To identify which of 8 crystals of four elements has a density of 5.73 g/cm³ within 0.10 g/cm³, we compute the density of individual candidates sequentially with PET-OMAD-S in UPET.

The candidates and their known mean atomic mass are listed as follows.

| candidate | mean atomic mass (u) |
|---|---|
| ScInCdO4 (R3m) | 48.03 |
| Bi2Sb2Te5Se (Cm) | 137.85 |
| Ba3Zr2Te3S4 (I4mm) | 92.12 |
| ZrHf2TiSi4 (Pmm2) | 76.05 |
| AlGa3Sb2N2 (Pmm2) | 63.46 |
| OsPbAsP (P3m1) | 125.83 |
| ZrSi3Ge2C2 (R3m) | 43.10 |
| Zn3TeSeS (Imm2) | 72.46 |

Within crystals of four elements, a higher mean atomic mass has mostly been found together with a higher density in previous results, and this observation informs which candidate is examined next.

We begin with Bi2Sb2Te5Se, for which the density comes out as 7.21 g/cm³.

With the result too high, OsPbAsP is selected for its lower mean atomic mass (125.83 u). Its calculated value is 8.83 g/cm³.

Contrary to the rule of thumb, OsPbAsP moved the result away from the target. Evidently the mean atomic mass does not account for everything, and the search goes on. With the result too high, ScInCdO4 is selected for its lower mean atomic mass (48.03 u). Its calculated value is 5.82 g/cm³.

With this result, the desired crystal has been found after three runs in total.